# Pressure as a means of setting the density of InAgSO (P3m1)

Using GPAW at the PBEsol level, we search for the pressure at which the density of InAgSO (P3m1) equals 5.95 g/cm³ within 0.01 g/cm³. Calculations could be carried out only at 0, 1, 2 and 4 GPa.

The first run, at 0 GPa, gives 5.87 g/cm³. The current value is too low. As pressure raises the density, the appropriate next setting is 1 GPa, for which the calculation returned 5.94 g/cm³. The result agrees with the target of 5.95 g/cm³ within the tolerance, which concludes the search.